Sought: a crystal, out of 12 crystals that contain indium, whose minimum direct gap is within 0.1 eV of 3.3 eV. Method: HSE06. Program: the unnamed code. One candidate per run. The calculations used structures previously relaxed with PBEsol. Known mean atomic mass of the candidates:

| candidate | structure | mean atomic mass (u) |
|---|---|---|
| Sr2VInS6 | Pmm2 | 53.34 |
| NaInSe2 | R-3m | 73.94 |
| Sc3In2N5 | C2/m | 43.45 |
| Y2GaInN4 | R3m | 52.30 |
| InHO2 | Pa-3 | 36.96 |
| GaIn3N4 | Pm | 58.78 |
| Sc4GaInN6 | Pm | 37.37 |
| Ca2In2O5 | Pmm2 | 43.31 |
| Cs2InBiBr6 | Fm-3m | 106.90 |
| MgAlInO4 | R3m | 32.87 |
| Al2GaInS6 | Cm | 43.09 |
| YSc2InN4 | I4/mmm | 43.71 |

The selection uses a trend seen in earlier results for crystals that contain indium: a higher mean atomic mass mostly comes with a smaller minimum direct gap.

Run 1: Cs2InBiBr6, minimum direct gap 0.7 eV. Since the result falls short of the target, the search turns to GaIn3N4, whose mean atomic mass is lower, at 58.78 u. Its result is 1.1 eV. The value is below the target. The next candidate, MgAlInO4, has a lower mean atomic mass (32.87 u) and gives 4.5 eV. A straight line through the previous two results gives a mean atomic mass of about 42.01 u for the target. Next is Al2GaInS6 (43.09 u), the nearest remaining, with 2.1 eV. From the last two results, a linear estimate places the target at a mean atomic mass of about 37.98 u. The candidate nearest to this is Sc4GaInN6, with a mean atomic mass of 37.37 u. It gives 2.2 eV. The result is too low. InHO2, with a lower mean atomic mass of 36.96 u, follows and gives 3.4 eV. This crystal satisfies the tolerance for the target value 3.3 eV, which ends the search after six runs.